Calculations with WC in Elk were made, one candidate at a time, to find which of 8 crystals that contain oxygen had an effective electron mass of 0.319 mₑ within 0.020 mₑ. Relaxation of the structures had been done with r2SCAN, ahead of the calculations listed here.

Earlier calculations had already given the band gap of every candidate. These values are listed below.

```
candidate,band gap (eV)
AlInO3 (R-3),2.6
SnPbO3 (cubic perovskite),1.3
SrTiO3 (cubic perovskite),1.8
PbZrO3 (cubic perovskite),2.3
ZrO2 (fluorite),3.3
BaTiO3 (cubic perovskite),1.8
HfO2 (fluorite),3.7
Sr3PbO4 (Pm-3m),1.5
```

For crystals that contain oxygen, a larger band gap had mostly gone with a larger effective electron mass in earlier results, and this was used to decide which candidate to try.

SrTiO3 came first and gave an effective electron mass of 0.548 mₑ. Since the value exceeded the target, SnPbO3, with its smaller band gap of 1.3 eV, was taken next, giving 0.243 mₑ. Drawing a straight line through the last two results gave a band gap of about 1.4 eV. Sr3PbO4, at 1.5 eV, was closest among those left and gave 0.320 mₑ. The crystal sought had been found, after three runs.